**Screening of crystals of space group P4/mmm for a chosen mean nearest-neighbour distance**

Goal: a mean nearest-neighbour distance of 2.52 Å (tolerance 0.03 Å) among 14 crystals of space group P4/mmm. Method: vdW-DF-C09 in SIESTA, one candidate per run. The candidates and their known mean atomic mass are as follows.

| candidate | mean atomic mass (u) |
|---|---|
| Al3RhIr2 | 95 |
| Al2Pt | 83 |
| Al3RhRu2 | 64 |
| PdPt | 151 |
| InCuAu2 | 143 |
| NaTi2BiO6 | 42 |
| CrCdO2 | 49 |
| Sr2ZrHfO6 | 54 |
| Ca2SO | 32 |
| CaFeCO2 | 28 |
| SrTiSnPbO6 | 56 |
| LaCoNiGe2 | 80 |
| CoMo3 | 87 |
| YH2F | 27 |

To choose among the candidates, I rely on earlier results for crystals of space group P4/mmm, which show that those with a higher mean atomic mass mostly have a larger mean nearest-neighbour distance.

Starting candidate: CaFeCO2, result 2.02 Å.

To bring the value up, I picked CoMo3, with a higher mean atomic mass (87 u), and got 2.65 Å.

By a linear estimate from the last two results, the target corresponds to a mean atomic mass near 75 u. The closest candidate left is LaCoNiGe2, at 80 u. It gave 2.53 Å.

That matches the target of 2.52 Å within the tolerance, so this is the crystal I was after.